Which of the crystals of two elements had the mean nearest-neighbour distance we wanted

Here the task was to find, among 12 crystals of two elements, a crystal with a mean nearest-neighbour distance of 1.8658 Å (tolerance 0.0300 Å). We worked through them one by one with SOGGA calculations in VASP 6.6.1.

What we knew going in was the mean atomic mass of each candidate, shown below.

| candidate | structure | mean atomic mass (u) |
|---|---|---|
| NiCu | WC type | 61.12 |
| Mn2Al | I4/mmm | 45.62 |
| LuSe | rock salt | 126.97 |
| TaCo5 | C2/m | 79.27 |
| Ti5Se4 | I4/m | 61.69 |
| GaSb | zinc blende | 95.74 |
| SiO2 | rutile | 20.03 |
| SnO2 | rutile | 50.24 |
| MnSe | NiAs type | 66.95 |
| NbSi | Cmcm | 60.50 |
| InAs | zinc blende | 94.87 |
| GeO2 | rutile | 34.88 |

The choice was guided by earlier results for crystals of two elements, where those with a higher mean atomic mass mostly also had a larger mean nearest-neighbour distance.

We picked LuSe to start with, and it came out at 2.7694 Å.

That was too high, so the next crystal had a lower mean atomic mass. It was Mn2Al, with 45.62 u, and it gave 2.3893 Å.

It was too high, so we went for a crystal with a lower mean atomic mass. That was SiO2, at 20.03 u, and it came out at 1.7664 Å.

Going by a straight line through the two latest results, we wanted a mean atomic mass near 24.11 u. That pointed to GeO2, with 34.88 u, which gave 1.8821 Å.

So this crystal was the one, and the search ended.